Looking through crystals that contain rhenium for a set Debye temperature

Here are 8 crystals that contain rhenium. We want one whose Debye temperature comes to 579.0 K, within 20.0 K. Candidates are calculated one after another with r2SCAN in VASP 6.6.1. Earlier calculations already give the mean nearest-neighbour distance of each candidate. The table below lists them.

| candidate | structure | mean nearest-neighbour distance (Å) |
|---|---|---|
| OsRe7 | P-6m2 | 2.73 |
| Cs2ReCl6 | Fm-3m | 2.66 |
| Os7Re | P-6m2 | 2.68 |
| K2ReBr6 | Fm-3m | 2.78 |
| OsRe | Pmma | 2.69 |
| ReO3 | ReO3 type | 1.88 |
| ReMoO6 | P4mm | 1.82 |
| K2ReI6 | Fm-3m | 3.02 |

Past calculations on crystals that contain rhenium point to a trend. A larger mean nearest-neighbour distance mostly comes with a lower Debye temperature. This guides the choice of candidates.

First up is OsRe7, with a result of 413.2 K.

That is too low, so the next candidate should have a smaller mean nearest-neighbour distance. The choice is Cs2ReCl6, whose mean nearest-neighbour distance is 2.66 Å. It gives 142.5 K.

The guide misleads here. The result for Cs2ReCl6 moved away from the target, showing that the mean nearest-neighbour distance is not everything. We keep going. We are below the target. The next crystal, ReMoO6, has a smaller mean nearest-neighbour distance (1.82 Å) and gives 572.0 K.

This crystal matches 579.0 K closely enough. The search is over.